A screen of crystals of space group P6_3mc for a target elastic constant C44

The question is which of 13 crystals of space group P6_3mc has an elastic constant C44 of 53 GPa, within 3 GPa. The elastic constant C44 is calculated for one candidate at a time with PET-MAD-S 1.6+D3(BJ) in UPET 0.3.1.

Earlier calculations give the mean nearest-neighbour distance of each candidate. The table lists these values.

<table>
<tr><th>candidate</th><th>mean nearest-neighbour distance (Å)</th></tr>
<tr><td>WAsBr</td><td>2.556</td></tr>
<tr><td>In2SeS</td><td>2.582</td></tr>
<tr><td>ZrSiC2</td><td>1.950</td></tr>
<tr><td>Al2SeS</td><td>2.378</td></tr>
<tr><td>GaInS2</td><td>2.432</td></tr>
<tr><td>GaInSe2</td><td>2.556</td></tr>
<tr><td>CaAlPO</td><td>2.045</td></tr>
<tr><td>TiSiC2</td><td>1.910</td></tr>
<tr><td>Al3GaPN3</td><td>1.964</td></tr>
<tr><td>MoPBr</td><td>2.479</td></tr>
<tr><td>CaAlBiO</td><td>2.160</td></tr>
<tr><td>HfSiC2</td><td>1.939</td></tr>
<tr><td>Ga2SeS</td><td>2.393</td></tr>
</table>

Among crystals of space group P6_3mc, a larger mean nearest-neighbour distance mostly goes with a lower elastic constant C44. This rule comes from earlier results. It is used to pick the next candidate.

1. First, MoPBr is calculated. It gives 13 GPa.
2. A result that is too low calls for a smaller mean nearest-neighbour distance. The candidate CaAlBiO has 2.160 Å. It yields 31 GPa.
3. The value is too low. The search moves to a smaller mean nearest-neighbour distance. For Al3GaPN3, with 1.964 Å, the result is 84 GPa.
4. If the last two results are joined by a straight line, the target corresponds to a mean nearest-neighbour distance of roughly 2.079 Å. Among those not yet calculated, CaAlPO (2.045 Å) is nearest, and the result is 52 GPa.

This result meets the target of 53 GPa. The search ends with this crystal.